# The strain along [110] under uniaxial stress at which SiGe (zinc blende) reaches a target volume per atom

The question was at which strain along [110] under uniaxial stress the volume per atom of SiGe (zinc blende) comes to 22.01 Å³, within 0.01 Å³. We answered it with SevenNet-l3i5 calculations in SevenNet. The accessible settings are restricted to 0, +0.75, +1.5 and +2.25 %.

A first calculation at 0 % yielded 21.87 Å³. So far the result is too low. It is known that stretching a crystal usually gives it more volume. The search therefore moves to +1.5 %. There the value is 22.01 Å³. This lies within the tolerance of the target value. No further runs are needed.